# Finding the strain along [010] under uniaxial stress that gives Mg4TeS3 (Pm) a chosen volume per atom

This section looks for the strain along [010] under uniaxial stress at which Mg4TeS3 (Pm) has a volume per atom of 25.14 Å³. A deviation of 0.01 Å³ is allowed. The calculations use PET-MAD-S 1.6 in UPET 0.3.1. The calculations can only be done at 0, +0.75, +1.5 and +2.25 %.

I started at 0 %. This gives 25.08 Å³. So far the result is too low. Since stretching a crystal usually gives it more volume, the next setting should be +0.75 %. The run with +0.75 % gives 25.14 Å³. This is within the tolerance. The search is complete.